Here the goal is a density of states near the Fermi level of 0.351 states/eV per atom, to within 0.030 states/eV per atom, and the candidates are 8 films with (110) faces that contain selenium. Using PBE in the unnamed code, we calculate them one at a time.

Earlier calculations already give the mean nearest-neighbour distance of each candidate, as listed below.

| candidate | crystal structure | film | mean nearest-neighbour distance (Å) |
|---|---|---|---|
| Ag5Se3S2(110) | – | 10 Å, S at the surface | 2.4552 |
| In2TeSe(110) | – | 9 Å, In at the surface | 2.9200 |
| Mn2In4Te3Se3(110) | – | 9 Å, Mn at the surface | 2.8611 |
| Ag5Te2Se3(110) | – | 10 Å, Te at the surface | 2.5952 |
| MgZnSe2(110) | P4/mmm | 8.2 Å | 2.6472 |
| Cd2TeSe(110) | – | 8 Å, Te at the surface | 2.8117 |
| La2In4Te3Se3(110) | – | 9 Å, La at the surface | 3.0398 |
| AgSe(110) | – | 10 Å, Se at the surface | 2.5421 |

The choice is guided by a pattern seen earlier in films with (110) faces that contain selenium. Those whose mean nearest-neighbour distance is larger mostly have a lower density of states near the Fermi level.

First up is AgSe(110), and its density of states near the Fermi level is 0.928 states/eV per atom. That is too high, so the next pick has a larger mean nearest-neighbour distance: In2TeSe(110), at 2.9200 Å. It gives 0.433 states/eV per atom. A linear estimate from the last two results points to a mean nearest-neighbour distance near 2.9826 Å. Of those still untested, La2In4Te3Se3(110) is closest at 3.0398 Å, and it comes out at 0.333 states/eV per atom. With this result, the search is over: this is the crystal we wanted, found after three runs.